**WS2 (P6_3/mmc): density against biaxial strain in the (0001) plane**

The task is to find the biaxial strain in the (0001) plane for which the density of WS2 (P6_3/mmc) equals 7.77 g/cm³, allowing 0.03 g/cm³. Runs are done with LDA in Quantum ESPRESSO. Calculations are limited to the settings -2, -1, 0, +1 and +2 %.

Run 1, at -2 %, gives 8.26 g/cm³. As the value is too high and stretching a crystal usually lowers its density, the search moves to -1 %. This gives 8.13 g/cm³. Drawing a straight line through the last two points puts the target near +1.8 %. The closest setting on offer is +2 %. Result: 7.75 g/cm³. That meets the target of 7.77 g/cm³ within tolerance. No further runs needed.